**Finding the strain along [001] under uniaxial stress at which NbMo3N4 (P2/m) attains a chosen mean nearest-neighbour distance**

The aim here is to find at which strain along [001] under uniaxial stress the mean nearest-neighbour distance of NbMo3N4 (P2/m) comes to 2.1566 Å, within 0.0004 Å. I answer this with PBEsol calculations in VASP. Calculations can be carried out only at the following settings: -1.5, -1, -0.5 and 0 %.

The first run, at 0 %, gave 2.1651 Å. The value obtained so far was too high. Since stretching a crystal usually moves its atoms apart, I chose −1 % as the next setting, which gave 2.1594 Å. From a linear estimate through the last two points, the target should lie at roughly −1.49 %. I chose −1.5 % as the nearest available setting, which gave 2.1567 Å. The result agrees with the target within the tolerance, and the search was complete after three runs.